# Searching crystals that contain titanium for a chosen volume per atom

In this example we search among 11 crystals that contain titanium. The goal is a volume per atom of 12.381 Å³, within 0.300 Å³. We run PBE calculations in SIESTA, one candidate after another.

We already know the mean atomic mass of each candidate. They are shown in the table below.

```
candidate,mean atomic mass (u)
Ti4Nb2CN (P-3m1),50.4
TiSi2C3 (P3m1),23.3
SrTiO3 (P4mm),36.7
TiTaSi2 (R-3m),71.2
TiO2 (Pbcn),26.6
Ti2AlRu (P4/mmm),55.9
Cs2TiAgF6 (Fm-3m),53.6
TiGeN2 (R-3m),37.1
TiO2 (P3_221),26.6
Sr2TiO4 (I4/mmm),41.0
Ti2Zn3Rh3 (Fmmm),75.1
```

Here is a useful pattern from earlier results. Among crystals that contain titanium, the volume per atom is mostly larger when the mean atomic mass is higher. This guides the search.

1. Let us begin with Ti4Nb2CN. Its volume per atom is 14.280 Å³.
2. This result is too high. So we pick a crystal with a lower mean atomic mass. We choose Sr2TiO4, whose mean atomic mass is 41.0 u. It gives 13.890 Å³.
3. The target is lower than this. We move to a crystal with a lower mean atomic mass. That is SrTiO3, at 36.7 u. The result is 12.229 Å³.

Here we have found the crystal we were looking for. No more candidates need checking.